Screening crystals of three elements for a target volume per atom

This search looks for a crystal with a volume per atom of 25.0 Å³, within 0.6 Å³, among 13 crystals of three elements. The volume per atom is calculated with PBEsol in VASP, one candidate at a time. The mean atomic mass of every candidate is already known and is listed below.

| candidate | mean atomic mass (u) |
|---|---|
| Cd3PbS4 (Cmmm) | 84 |
| K2NiF4 (I4/mmm) | 30 |
| Hf3Si3P8 (C2) | 62 |
| ZrWTe8 (P422) | 130 |
| LiGaO2 (P3m1) | 27 |
| In4Ni5Sn (Cm) | 87 |
| Al3Te2S (P-3m1) | 61 |
| CsSrF3 (cubic perovskite) | 56 |
| GaBP2 (Cm) | 36 |
| ZrMoO5 (Pm) | 38 |
| Ti2NiS4 (C2/m) | 40 |
| In2SbAs (P4/mmm) | 107 |
| CaMgO4 (P2_1/c) | 21 |

For crystals of three elements, earlier results show a trend. Where the mean atomic mass is higher, the volume per atom is mostly larger. The choice of candidates follows this trend. The first candidate is GaBP2. Its volume per atom comes out as 15.3 Å³. The target is higher than this result. The next choice is In2SbAs, whose mean atomic mass is higher, at 107 u. It gives 25.2 Å³. This is the crystal the search was looking for. It was found after two runs.